With PBE in the unnamed code, 13 crystals of two elements are calculated one at a time until a density within 0.3 g/cm³ of 2.8 g/cm³ is found. The candidates with their known mean atomic mass are as follows.

| candidate | structure | mean atomic mass (u) |
|---|---|---|
| Zn2Se3 | R-3m | 74 |
| Cs2B | antifluorite | 92 |
| WGe2 | Fm-3m | 110 |
| SiGe3 | P6/mmm | 61 |
| NiO | I4/mmm | 37 |
| H2Se | rutile | 27 |
| PtSe3 | P6_3/mmc | 108 |
| CoBr | P6/mmm | 69 |
| SiSb2 | Pnnm | 91 |
| W3C | P4/mmm | 141 |
| Hf4Br | F-43m | 159 |
| Mg2F3 | R-3m | 21 |
| Pb3F2 | R-3m | 132 |

Earlier work on crystals of two elements shows that a higher mean atomic mass is mostly found together with a higher density, and this is used to direct the search.

Hf4Br is calculated first, giving a density of 8.9 g/cm³. Above target. Next: SiSb2, lower mean atomic mass (91 u). Result: 5.8 g/cm³. A straight line through the last two results puts the target at a mean atomic mass of about 25 u. Of the remaining candidates, H2Se (27 u) comes nearest, and it gives 3.2 g/cm³. This is too high, so a crystal with a lower mean atomic mass is taken next: Mg2F3, with 21 u. It gives 2.3 g/cm³. After four runs, the search was stopped. The selection rule, applied to the data collected, places the required mean atomic mass between 21 u and 27 u. No untried candidate lies within these bounds. Nearest result: H2Se, with 3.2 g/cm³.